At which strain along [001] under uniaxial stress does the Fermi velocity of ReO3 (ReO3 type) reach 9.09 ×10⁵ m/s, within 0.02 ×10⁵ m/s? Calculations with LDA in GPAW answer this. Only -1, 0, +1 and +2 % are possible as settings for the runs.

The first run, at -1 %, gives 9.20 ×10⁵ m/s. The first run used a setting at one end of the range, and its result was too high. Only settings on one side of it remain. The next run uses +1 % and gives 9.04 ×10⁵ m/s.

A straight line through the last two points crosses the target at about +0.4 %. Of the available settings, 0 % is nearest. It gives 9.12 ×10⁵ m/s. Both 0 % and +1 % fall outside the tolerance, although the target of 9.09 ×10⁵ m/s lies between their results. They are neighbours, so no setting remains between them. The nearest result is that of 0 %, 9.12 ×10⁵ m/s. A straight line through the two results meets the target near +0.4 %.